The aim was to identify which of 9 crystals of space group Fm-3m that contain oxygen had a maximum zone-centre phonon frequency without LO shift of 558.22 cm⁻¹ within 10.00 cm⁻¹. Candidates were calculated one after the other with PET-OMat-S in UPET 0.3.1. For each candidate, the bulk modulus had been obtained in earlier calculations. These values are shown below.

| candidate | bulk modulus (GPa) |
|---|---|
| SrSnBi2O6 | 112.54 |
| MnCo6O8 | 145.36 |
| BaCaMn2O6 | 116.88 |
| La2MnFeO6 | 113.16 |
| Sr2FeSO6 | 136.03 |
| WMoO6 | 205.08 |
| Sr2FeSeO6 | 125.57 |
| Sr2FeTeO6 | 119.36 |
| K2WSnO6 | 153.63 |

Earlier results for crystals of space group Fm-3m that contain oxygen showed that those with a higher bulk modulus mostly had a higher maximum zone-centre phonon frequency without LO shift. This trend guided the choice of candidates. The search started with K2WSnO6 and obtained 855.33 cm⁻¹. Since the value exceeded the target, the next candidate was chosen with a lower bulk modulus. The calculation for SrSnBi2O6 (112.54 GPa) yielded 556.36 cm⁻¹. This crystal was therefore identified as the one sought, and the search ended after two runs.